I have 12 crystals of space group C2 to choose from and want one with a maximum zone-centre phonon frequency without LO shift of 162.44 cm⁻¹, within 30.00 cm⁻¹. The maximum zone-centre phonon frequency without LO shift is calculated with PET-OMat-S in UPET, candidate by candidate.

I do not need to calculate the mean atomic mass. It is known for all candidates and listed here.

| candidate | mean atomic mass (u) |
|---|---|
| Ga2In4As5N | 82 |
| Si3Ge2SnN8 | 33 |
| ZnHg2Te3 | 142 |
| In4CuAuSn4 | 119 |
| Ta3Si4Ge2 | 89 |
| LuSbAs | 124 |
| Mg4Hg2Te4SeS | 93 |
| KMnP2S7 | 35 |
| Al2GaIn5Se8 | 83 |
| Si3Ge3N8 | 30 |
| NaVP2S7 | 33 |
| Au6TeSCl2 | 141 |

Earlier results on crystals of space group C2 link a higher mean atomic mass to a lower maximum zone-centre phonon frequency without LO shift in most cases, and I rely on that when picking candidates.

1. For NaVP2S7, the first crystal I calculate, the result is 565.01 cm⁻¹.
2. That is too high, so I turn to a crystal with a higher mean atomic mass: Mg4Hg2Te4SeS, whose mean atomic mass is 93 u. It gives 300.55 cm⁻¹.
3. A straight line through the last two results puts the target at a mean atomic mass of about 124 u. Of the crystals left, LuSbAs comes nearest, with 124 u, and it gives 209.88 cm⁻¹.
4. A linear estimate based on the last two results points to a mean atomic mass of about 140 u. With 141 u, Au6TeSCl2 is the closest candidate left. It gives 255.82 cm⁻¹.
5. The result for Au6TeSCl2 moved away from the target, against the rule of thumb, so the mean atomic mass is not all that counts. I carry on with the search. Since the value is too high, I choose a crystal with a higher mean atomic mass, namely ZnHg2Te3 at 142 u. Its result is 182.15 cm⁻¹.

This is the crystal I was looking for, so the search ends here.